**WMo3Te5Se3 (P3m1): the biaxial strain in the (0001) plane required for a given mean nearest-neighbour distance**

It was to be found at which biaxial strain in the (0001) plane the mean nearest-neighbour distance of WMo3Te5Se3 (P3m1) comes to 2.665 Å, within 0.002 Å. For this, calculations were run with rev-vdW-DF2 in VASP 6.6.1. The answer has to be looked for among -3, -1.5, 0, +1.5 and +3 %, since runs are possible at these settings only.

At +1.5 %, the first run gave 2.654 Å.
The run so far gave a value that is too low, and stretching a crystal usually moves its atoms apart. This points towards +3 %, which was run next and gave 2.664 Å.
The target of 2.665 Å is met within the tolerance, so no further runs were needed.